At which biaxial strain in the (001) plane does the volume per atom of Si2SnO6 (C2) reach 13.367 Å³, within 0.030 Å³? optB88-vdW calculations in CP2K answer this. Calculations are available only at the following settings: -1.5, -0.75, 0, +0.75 and +1.5 %.

The search begins at +1.5 %, with a result of 13.968 Å³. The result is too high, and because stretching a crystal usually gives it more volume, the next setting is +0.75 %. It yields 13.814 Å³.

Drawing a straight line through the last two results puts the target near -1.43 %. At -1.5 %, the nearest setting, the value is 13.383 Å³. With 13.383 Å³ at -1.5 %, the target of 13.367 Å³ is met after three runs.